**Exercise: screening crystals of space group R3m for a target electronic permittivity**

The task is to find, among 9 crystals of space group R3m, a crystal with an electronic permittivity of 5.0, within 0.2. The electronic permittivity is computed for one candidate after another, using PBE in the unnamed plane-wave code. For each candidate, the band gap is known from earlier work. We list them here.

| candidate | band gap (eV) |
|---|---|
| Cs2PtBr3Cl3 | 1.752 |
| Na3SbSeS3 | 1.659 |
| ZnPbTeSe | 0.944 |
| Rb2PtBr3Cl3 | 1.603 |
| BaCaNCl | 1.785 |
| SiGe4SnN8 | 1.397 |
| Sc3AlInN5 | 0.927 |
| MgSe | 2.553 |
| ZnPbSeS | 1.151 |

Earlier results for crystals of space group R3m show a trend. Those with a larger band gap mostly have a lower electronic permittivity. We use this to guide the choice.

Step 1: calculate SiGe4SnN8. The result is 7.0. The last result lies above the target. We pick BaCaNCl, since its band gap of 1.785 eV is larger. Its result is 5.1. This lies within the tolerance. The search therefore stops at this crystal.